The aim was to find which of 13 crystals of three elements had a mean nearest-neighbour distance of 1.709 Å, within 0.010 Å. The mean nearest-neighbour distance was calculated for one candidate at a time with rigid-ion Morse in LAMMPS.

The mean atomic mass of each candidate was already known and is listed below.

```
candidate         mean atomic mass (u)
Li2SiO3 (Cmc2_1)                    15
Sc2SnO5 (Cmcm)                      36
BaSnO3 (R-3c)                       61
GdScO3 (Pnma)                       50
MgZn3O4 (I-42m)                     36
Mg3Zn5O8 (Pm)                       33
MgZn3O4 (R-3m)                      36
MgSc2O4 (R3m)                       25
CoNi3O4 (Cmmm)                      37
ZnSnO3 (R3m)                        46
CaZn3O4 (R3m)                       38
SiSn3O8 (P2/m)                      43
Zn3SiO5 (R3m)                       34
```

Among crystals of three elements, earlier results had shown that the mean nearest-neighbour distance was mostly larger where the mean atomic mass was higher. The candidates were picked with this in mind. The search began with ZnSnO3, which gave 2.013 Å. The result was too high. Next came MgSc2O4, with a lower mean atomic mass of 25 u, which gave 2.035 Å. With MgSc2O4, the result moved away from the target despite its mean atomic mass. The rule of thumb did not hold here, and the search went on. Since the value exceeded the target, Li2SiO3, with its lower mean atomic mass of 15 u, was taken next, giving 1.706 Å. The crystal sought had been found, after three runs.